This example searches among 15 crystals that contain silicon. The goal is a minimum direct gap of 2.797 eV, within 0.200 eV. Each run calculates one candidate with TASK in VASP 6.6.1. The structures used here come from an earlier relaxation with HSE06. For every candidate we already know the mean atomic mass. The table gives it.

| candidate | structure | mean atomic mass (u) |
|---|---|---|
| ZrSiO4 | I4_1/amd | 30.6 |
| BeCdSi2As4 | I-4 | 59.7 |
| SnSiO4 | F-43m | 35.1 |
| ZnSiAs2 | I-42d | 60.8 |
| GaSiO3 | P-31m | 29.2 |
| Si3Sn3N8 | Pm | 39.5 |
| Si2N2O | Cmc2_1 | 20.0 |
| Hf3Si3N8 | C2 | 52.3 |
| TiSiO4 | F-43m | 23.3 |
| MgSiO3 | R-3 | 20.1 |
| SiGe5N8 | Pm | 35.9 |
| SiN2 | Pa-3 | 18.7 |
| SiPbO4 | F-43m | 49.9 |
| HfSiO4 | F-43m | 45.1 |
| Ru4Si3Ge | R3 | 70.1 |

To choose, we look at earlier results for crystals that contain silicon. There, a smaller minimum direct gap mostly goes with a higher mean atomic mass.

For MgSiO3, the first candidate, we get 8.984 eV. The value exceeds the target. Next is ZnSiAs2, with a higher mean atomic mass, namely 60.8 u. The calculation gives 1.977 eV. The result lies below the target. So we turn to Hf3Si3N8, which has a lower mean atomic mass of 52.3 u. Its value is 2.900 eV. This crystal meets the target of 2.797 eV. We stop after three runs.